**Finding the biaxial strain in the (0001) plane that gives ZrHf2TiSe8 (P-3m1) a wanted in-plane stress**

Question: what biaxial strain in the (0001) plane gives ZrHf2TiSe8 (P-3m1) an in-plane stress of 3.150 GPa, within 0.300 GPa? Runs at several settings with r2SCAN+D3(BJ) in GPAW 26.7.0 answer it. Possible runs are restricted to the settings -2.4, -1.2, +1.2 and +2.4 %.

We start at −1.2 % and obtain −1.822 GPa.
Current value: too low. Because more stretching needs more tensile stress, the search moves toward +2.4 %. Result: 3.176 GPa.
That is within tolerance: +2.4 % gives 3.176 GPa, after two runs in all.
If the runs are interpolated, the value 3.150 GPa is reached at roughly +2.38 %.